Target: a lattice parameter b of 4.5100 Å for ZrHf3N4 (Pmmm), within 0.0007 Å. Variable: share of N replaced by C. Method: PBEsol in VASP. The set of possible settings is fixed. It consists of 0, 6.25, 12.5 and 25 %.

First run: 12.5 %, giving 4.5221 Å. This is too high. One run does not show the direction. A second run at 0 % gives 4.5087 Å. Between 0 % and 12.5 % the value crosses the target. The run at 6.25 % gives 4.5123 Å. The search ends without a match. The target 4.5100 Å falls between the results for 0 % and 6.25 %, two neighbouring settings. Neither lies within the tolerance. 0 % comes closest, at 4.5087 Å. Linear interpolation puts the target near 2.3 %.